The question is which biaxial strain in the (001) plane brings the band gap of Cu3AgO2 (Cmce) to 0.53 eV, within 0.01 eV. Calculations with PBE+D3(BJ)+U in VASP answer it. The structures were relaxed beforehand with r2SCAN. The set of possible settings is limited to -2, -1, 0, +1 and +2 %.

The search starts at -2 %. The result is 0.45 eV. The first setting lay at the edge of the range. The resulting value was too low. The search could only continue in one direction. It continued with -1 %. The value there is 0.49 eV.

A straight line through the last two results points to roughly 0.0 %. The next run uses 0 %, the nearest setting. It yields 0.52 eV. This is close enough to 0.53 eV. The search is complete.

Below is the full list of runs, from first to last.

| strain (%) | band gap (eV) |
|---|---|
| -2 | 0.45 |
| -1 | 0.49 |
| 0 | 0.52 |